## Finding the share of Cd replaced by Mg at which ZnCdO2 (P-4m2) reaches a set Debye temperature

The Debye temperature of ZnCdO2 (P-4m2) should reach 474.41 K within 9.00 K. The share of Cd replaced by Mg is varied to find the point. Method: MACE-MPA-0, program: MACE. The choice is limited to 0, 33.3, 66.7 and 100 %. Runs at other settings are not possible.

The first run is at 66.7 %. It gives 392.00 K.

Below target. With one point the trend is unknown, so 0 % is tried next. Result: 290.92 K.

The value moved away from the target. 100 %, on the other side, gives 472.20 K.

This is within the tolerance. The search ends here.